### Searching among crystals that contain zirconium for a given elastic constant C33

The goal is a crystal with an elastic constant C33 of 639 GPa, within 20 GPa, from among 10 crystals that contain zirconium. Each candidate is computed separately using PET-OMat-S in UPET. Earlier calculations give the volume per atom for every candidate. The values are as follows.

```
candidate  structure  volume per atom (Å³)
Zr2PC          P-3m1                15.662
ZrCoRuSi2      I-4m2                14.718
ZrMo2N3       P6_322                10.808
Zr2Nb4C3       P-3m1                15.177
Zr3Hf2N5      I4/mmm                11.940
ZrHfMo4N6         R3                10.761
Zr5HfO6          P-6                12.826
MgZr4AlC2      P-6m2                18.198
BaZrFe2O6     P4/mmm                12.082
ZrTiAg        P4/nmm                19.362
```

Previous results for crystals that contain zirconium relate the two properties. Those with a larger volume per atom mostly have a lower elastic constant C33, and this directs the choice.

1. The first candidate is MgZr4AlC2. Its elastic constant C33 comes out as 174 GPa.
2. This is too low, so a crystal with a smaller volume per atom is next: ZrHfMo4N6, with 10.761 Å³. It gives 631 GPa.

The result matches the target of 639 GPa within the tolerance. This crystal is the one looked for.